Finding a target minimum direct gap among crystals of three elements

I looked among 11 crystals of three elements for a minimum direct gap of 1.564 eV, within 0.100 eV. The minimum direct gap was calculated for one candidate after another, with HSE06 in VASP. I had relaxed the crystal structures with r2SCAN before these calculations.

Below, each candidate is listed with its known mean atomic mass.

| candidate | mean atomic mass (u) |
|---|---|
| SiCO4 (P-3m1) | 17.35 |
| YGaN2 (C2/m) | 46.66 |
| ZnHgS2 (P6_3mc) | 82.52 |
| CaMgS2 (P4/mmm) | 32.13 |
| GaInAs2 (R3m) | 83.60 |
| Al5Sb3As2 (Imm2) | 65.00 |
| FeBO3 (R-3c) | 22.93 |
| TiFe2Si (Heusler) | 46.91 |
| AgGaS2 (R3m) | 60.43 |
| Ta2Pb3O8 (C2) | 85.50 |
| TaRuBi (half-Heusler) | 163.67 |

I relied on a trend seen in earlier results for crystals of three elements: where the mean atomic mass is higher, the minimum direct gap mostly falls. The first candidate is CaMgS2, and its minimum direct gap comes out as 3.249 eV. Since the result is too high, the next candidate has a higher mean atomic mass. I chose Ta2Pb3O8 (85.50 u), which gives 4.315 eV. Against the rule of thumb, Ta2Pb3O8 took the result further from the target. The mean atomic mass alone does not decide the outcome, and the search goes on. Since the result is too high, the next candidate has a higher mean atomic mass. I chose TaRuBi (163.67 u), which gives 1.538 eV. I therefore take this crystal as the answer to the search, after three runs in total.